Finding the pressure that gives TaSbO5 (Cmmm) a target band gap

I searched for the pressure that gives TaSbO5 (Cmmm) a band gap of 2.589 eV, accepting a deviation of 0.050 eV. All runs used HSE06@PBE with GPAW. The crystal structures had been relaxed with PBE before these calculations. No settings other than 0, 5, 10 and 20 GPa can be used for the runs.

At 20 GPa, the calculation gives 2.798 eV. With the first run at the end of the available range giving a value that is too high, all remaining settings lie on one side of it. Of these, 5 GPa is tried next and gives 2.312 eV. Linearly, the target would be reached at about 13.5 GPa. The nearest setting available is 10 GPa, and it yields 2.609 eV. The target is met at 10 GPa, where the calculation gives 2.609 eV. In total, three runs were made.